**Finding the pressure that gives ZnNi2Ge (Heusler) a chosen minimum optical phonon frequency**

For ZnNi2Ge (Heusler), the minimum optical phonon frequency should reach 159 cm⁻¹, give or take 1 cm⁻¹. The setting varied is the pressure, and each run uses PBEsol in VASP. Runs are available only at the following settings: 0, 1.5, 3 and 6 GPa.

At 6 GPa, the starting point, the result is 166 cm⁻¹.

Since the first value, taken at one end of the available settings, was too high, the remaining candidates all lie on a single side. Next comes 3 GPa, and it gives 158 cm⁻¹.

This result is close enough to the target of 159 cm⁻¹, and the search stops after two runs.

To hit 159 cm⁻¹ exactly, interpolation between the runs gives a setting of about 3.38 GPa.